**Search over biaxial strain in the (001) plane for the in-plane stress of NiSi (Pnma)**

At which biaxial strain in the (001) plane does the in-plane stress of NiSi (Pnma) reach 2.6 GPa, within 0.3 GPa? Calculations with PET-OMat-S in UPET answer this. Values are available at -1.6, -0.8, +0.8 and +1.6 %. Other settings have no entries.

We start at -0.8 %. This gives -2.2 GPa. The current value is too low. The next setting is +1.6 %, because more stretching needs more tensile stress. The result is 3.6 GPa. The results at -0.8 % and +1.6 % bracket the target. We run at +0.8 %, which lies between them, and get 1.9 GPa. No available setting works. +0.8 % gives a result on one side of 2.6 GPa and +1.6 % on the other. They are neighbours. Both miss the tolerance. The nearest result is 1.9 GPa, from +0.8 %. Interpolating between the two gives about +1.13 %.